At which biaxial strain in the (0001) plane does the band gap of Al3InO6 (R3) come to 5.570 eV, within 0.030 eV? Calculations with HSE06@PBE in GPAW 26.7.0 answer this. For the crystal structures, a prior relaxation with PBEsol was used. No values are stored for settings other than -1.2, 0, +1.2 and +2.4 %.

Starting at +1.2 % gives a value of 5.235 eV. Too low so far. A single point cannot tell which way the value moves, so another run is made at +2.4 %, giving 5.017 eV. The last two runs, joined by a straight line, point to about -0.6 %. The nearest setting available is -1.2 %, and it gives 5.588 eV. Since this lies within the tolerance of the target, no further runs are needed.